Screening crystals that contain molybdenum for a target maximum zone-centre phonon frequency without LO shift

The question is which of 9 crystals that contain molybdenum reaches a maximum zone-centre phonon frequency without LO shift of 180.54 cm⁻¹, with a tolerance of 20.00 cm⁻¹. Candidates are calculated individually with SevenNet-0 in SevenNet.

The candidates and their known mean atomic mass are as follows.

| candidate | structure | mean atomic mass (u) |
|---|---|---|
| NiMo | WC type | 77 |
| NbWMo2 | Heusler | 117 |
| W2MoSi6 | Fmmm | 70 |
| ZrTiMoN3 | P3m1 | 46 |
| TiMoSi | P-62m | 57 |
| Ta5MoC6 | C2/m | 89 |
| Fe8W3Mo | P3m1 | 91 |
| RuWMoO9 | P4mm | 44 |
| CoMo2 | fluorite | 84 |

The candidates are crystals that contain molybdenum. For such crystals that contain molybdenum, earlier results link a higher mean atomic mass with a lower maximum zone-centre phonon frequency without LO shift in most cases. The choice relies on this link.

Starting with RuWMoO9, the result is 967.18 cm⁻¹.

Since the value is above the target, a crystal with a higher mean atomic mass is chosen next. This is NbWMo2 (117 u), which gives 154.10 cm⁻¹.

The result is too low, so the next candidate has a lower mean atomic mass: Ta5MoC6, at 89 u. It gives 600.30 cm⁻¹.

Above target. Next is Fe8W3Mo, chosen for its higher mean atomic mass (91 u), with the result 421.12 cm⁻¹.

The search ends without a match. Judging from the results so far and the rule guiding the search, the wanted crystal should have a mean atomic mass between 91 u and 117 u, but none of the remaining candidates falls in that range. The closest result was that of NbWMo2, at 154.10 cm⁻¹.